**A crystal with a given band gap among crystals that contain aluminium**

Target: a band gap of 0.41 eV, within 0.10 eV. Candidates: 10 crystals that contain aluminium. Each is calculated with PBE in CP2K, one at a time. Earlier calculations give the mean nearest-neighbour distance for each candidate. These values are listed below.

| candidate | structure | mean nearest-neighbour distance (Å) |
|---|---|---|
| Al2SiGeO7 | Cm | 1.7167 |
| AlAg | P4/mmm | 2.8845 |
| TiAlCoPt | Pmmm | 2.6246 |
| Al4Pt | I4/mmm | 2.7560 |
| LiAl | Fd-3m | 2.7554 |
| Al3BN4 | P3m1 | 1.7696 |
| Al2GaAsP2 | I-4m2 | 2.4069 |
| Al2InP2N | P3m1 | 2.2730 |
| Al2GaSb3 | P3m1 | 2.6972 |
| La2ScAlO6 | P-6m2 | 2.0622 |

Among crystals that contain aluminium, earlier results link a larger mean nearest-neighbour distance to a smaller band gap in most cases. We use this to choose. First candidate: Al3BN4. Result: 4.35 eV. The result exceeds the target. We move to LiAl, with a larger mean nearest-neighbour distance of 2.7554 Å, and get 0.00 eV. From a straight line through the last two points, the target lies near a mean nearest-neighbour distance of 2.6625 Å. We take Al2GaSb3, at 2.6972 Å, and get 0.39 eV. This meets the target of 0.41 eV. The search ends here.